### Searching crystals that contain yttrium for a wanted maximum zone-centre phonon frequency without LO shift

The task: find, among 11 crystals that contain yttrium, one with a maximum zone-centre phonon frequency without LO shift of 285.6 cm⁻¹, to within 30.0 cm⁻¹. Each candidate is calculated separately with PBE in VASP. From earlier calculations, the mean nearest-neighbour distance of each candidate is known:

```
candidate     structure  mean nearest-neighbour distance (Å)
YTaPb2O6           Pmm2                               2.0702
YGa2N3            P-3m1                               2.2279
YSc2GaN4         P4/mmm                               2.1438
Cs2RbYCl6         Fm-3m                               2.9794
YScN2              C2/m                               2.3043
YInPd      half-Heusler                               2.8952
Y2MgSe4           P-6m2                               2.6558
YZnAlPd           F-43m                               2.8750
YAlSi2O7           C2/m                               1.7129
YTaO4            P2_1/c                               2.0268
Y2ScInN4           C2/m                               2.3451
```

Earlier results for crystals that contain yttrium give a useful rule. A larger mean nearest-neighbour distance mostly comes with a lower maximum zone-centre phonon frequency without LO shift. So the mean nearest-neighbour distance guides the choice.

The search begins with YGa2N3, which gives 597.0 cm⁻¹.

Since the result is too high, we choose a crystal with a larger mean nearest-neighbour distance. This is YZnAlPd, at 2.8750 Å. Its result is 208.5 cm⁻¹.

From a straight line through the two most recent points, a mean nearest-neighbour distance of about 2.7466 Å is expected to meet the target. Among those left, Y2MgSe4 (2.6558 Å) is nearest, and its result is 292.2 cm⁻¹.

So the search ends with this crystal, close enough to 285.6 cm⁻¹.